**Selecting from crystals of space group R3m that contain nitrogen by mean nearest-neighbour distance**

We look among 12 crystals of space group R3m that contain nitrogen for one with a mean nearest-neighbour distance of 2.157 Å, within 0.020 Å. The mean nearest-neighbour distance is calculated for one candidate at a time, with SCAN in VASP. The known mean atomic masses of the candidates are as follows.

```
candidate  mean atomic mass (u)
TiMoCN                     42.5
NaGeNO                     31.4
MgSnN2                     42.8
HfTiCN                     63.1
TiN                        30.9
GaInSbN                    80.1
GaBN2                      27.1
TiNbCN                     41.7
AlBN2                      16.5
TaNb2VN4                   59.2
InBN2                      38.4
Ti4MoCN4                   35.5
```

This trend holds for crystals of space group R3m that contain nitrogen in earlier results: a higher mean atomic mass mostly means a larger mean nearest-neighbour distance. It guides the next choice. The search begins with GaBN2, which gives 1.649 Å. Below the target, the search moves to a higher mean atomic mass and takes HfTiCN (63.1 u). This gives 2.196 Å. A straight line gives about 60.5 u for the mean atomic mass. Among the remaining crystals, TaNb2VN4 (59.2 u) is nearest. The result is 2.144 Å. This is the crystal sought. In total, three runs were made.